The task: find the pressure that gives HfSnS4 (P-4m2) a volume per atom of 21.20 Å³, within 0.08 Å³. We use PBE in CP2K. Only the settings 0, 1.5, 3 and 6 GPa are available for a run, and the search stays within them.

The first run, at 0 GPa, gives 22.11 Å³.
So far the value is too high. We know that pressure lowers the volume per atom. This points to 1.5 GPa as the next setting, and it yields 21.62 Å³.
The last two runs, joined by a straight line, point to about 2.8 GPa. At 3 GPa, the nearest available setting, we find 21.19 Å³.
This meets the target of 21.20 Å³ within the tolerance, after three runs in total.